The aim is to identify which of 11 crystals that contain tellurium has an effective electron mass of 1.220 mₑ, to within 0.020 mₑ. The effective electron mass is calculated with rVV10 in VASP, one candidate at a time. The minimum direct gap of each candidate is known from earlier calculations and is listed in the following table.

```
candidate   structure  minimum direct gap (eV)
GeBi3SbTe7       P3m1                    0.311
W4Te7Se          P3m1                    0.556
W4Te7Se            Pm                    0.776
TeH4CN2      P2_12_12                    1.765
SiBiTe3           R-3                    0.435
GeSnTeSe          R3m                    0.494
MoTe2        P6_3/mmc                    0.933
Al4TeSeS2        P3m1                    0.944
YGe2SbTe5        P3m1                    0.553
Ge4SnTe4S         R3m                    0.748
PTeS2              P1                    0.846
```

Among crystals that contain tellurium, a larger minimum direct gap has generally been found to accompany a larger effective electron mass in earlier results. The selection of candidates is guided accordingly.

The search begins with Al4TeSeS2, for which the calculation gives 0.623 mₑ.

Since the result falls short of the target, the next candidate is chosen with a larger minimum direct gap. This is TeH4CN2, with a minimum direct gap of 1.765 eV, and its calculation yields 1.209 mₑ.

The deviation from the target lies within the tolerance. This crystal is accordingly the one sought, found after two runs.